The exercise asked which of 13 crystals that contain sulfur had a maximum atomic spin moment of 6.6 μB, within 0.2 μB. The maximum atomic spin moment was calculated with PBE+U in VASP, one candidate at a time.

Earlier calculations had given the volume per atom for every candidate. These values are collected in the following table.

| candidate | volume per atom (Å³) |
|---|---|
| RbGdSiS4 (P2_1) | 26.97 |
| K2NiS2O6 (R-3m) | 14.01 |
| Gd3CuGeS7 (P6_3) | 21.13 |
| Na2Co2SO6 (P-1) | 11.04 |
| NaFeS2O8 (P-3m1) | 13.25 |
| Co2TeS2O8 (C2/c) | 15.36 |
| Eu2TeS (P4/mmm) | 32.27 |
| ZnFeS3O8 (C2) | 15.74 |
| EuMnS2 (Pnma) | 22.92 |
| CrSO3F (Pnma) | 15.38 |
| Mn2CrSO7 (P2_1) | 14.52 |
| Co2SO4F2 (C2/c) | 11.00 |
| K2CoS2O6 (C2/m) | 14.24 |

For crystals that contain sulfur, earlier results indicated that a larger volume per atom mostly went with a larger maximum atomic spin moment. We used this to choose among the candidates.

For the first candidate, ZnFeS3O8, the calculation gave 3.8 μB. The last value fell short of the target, so EuMnS2, with its larger volume per atom of 22.92 Å³, was calculated next, giving 6.7 μB. This crystal fell within the tolerance, so the search was complete after two runs.